**Choice of pressure for a target mean nearest-neighbour distance of BeSe (NiAs type)**

The aim is to find the pressure at which the mean nearest-neighbour distance of BeSe (NiAs type) reaches 2.397 Å, within 0.003 Å. Calculations with PET-OMat-S+D3(BJ) in UPET are used. Results can be obtained for 0, 2, 4, 6 and 8 GPa, but not for intermediate or other settings.

A first run at 0 GPa gives 2.425 Å. The result so far is too high. The search continues on the side indicated by the fact that pressure usually brings the atoms closer together, with 2 GPa giving 2.411 Å. A straight line through the last two runs reaches the target at about 4.0 GPa. The nearest available setting, 4 GPa, gives 2.397 Å. The result meets the target of 2.397 Å within tolerance, so the search stops here, after three runs.